Search over strain along [001] under uniaxial stress for a specified mean nearest-neighbour distance of Ba2TiSnO6 (P4/mmm)

We require the strain along [001] under uniaxial stress that brings the mean nearest-neighbour distance of Ba2TiSnO6 (P4/mmm) to 2.180 Å (tolerance 0.001 Å). Runs were made with LAMMPS at the rigid-ion Morse level. For this study, calculations are possible at -0.75, 0, +0.75 and +1.5 % and at no other setting.

The first run, at 0 %, gives 2.173 Å. The result stands too low, and stretching a crystal usually moves its atoms apart. On that basis +1.5 % is chosen next and gives 2.180 Å. The value falls within tolerance, which concludes the search after two runs.